Tuning the volume per atom of K5CuSe3 (P-62m) by biaxial strain in the (0001) plane

This memo reports a search for the biaxial strain in the (0001) plane at which K5CuSe3 (P-62m) has a volume per atom of 35.26 Å³, to within 0.10 Å³. All runs use PBEsol in VASP 6.6.1. Runs are available only at -1.5, -0.75, 0, +0.75 and +1.5 %.

First, at -1.5 %: 33.74 Å³. At this stage the value is too low. Given that stretching a crystal usually gives it more volume, -0.75 % is the setting to try. It returns 34.24 Å³. The next setting comes from a straight line through the last two runs, which hits the target at roughly +0.78 %. Nearest available is +0.75 %, with 35.25 Å³. That is within tolerance of the target, so the search stops here.